Which of 10 single layers has an ionisation energy of 8.125 eV, within 0.100 eV? The ionisation energy is calculated for one candidate at a time, with revPBE in Quantum ESPRESSO. Relaxation of the crystal structures had been carried out with PBEsol in advance.

The following table lists the candidates together with their band gap, taken from earlier calculations.

```
candidate	band gap (eV)
LaCl3	4.718
CrBrO	0.584
Hf3Se5S	0.691
HfS2	1.318
Cr2BrClO2	0.670
ZrHf2Ti2S10	0.647
GaCl3	4.128
ScCl3	4.000
Hf3SeS5	1.171
HfSe2	0.589
```

Earlier results for single layers show that those with a larger band gap mostly have a higher ionisation energy. This was used to guide the choice of candidates. The calculation for the first candidate, CrBrO, yields 5.095 eV. A crystal with a larger band gap is required, as the last value is too low. LaCl3, whose band gap is 4.718 eV, yields 8.204 eV. The target of 8.125 eV is matched within the tolerance by this crystal, and the search was closed after two runs.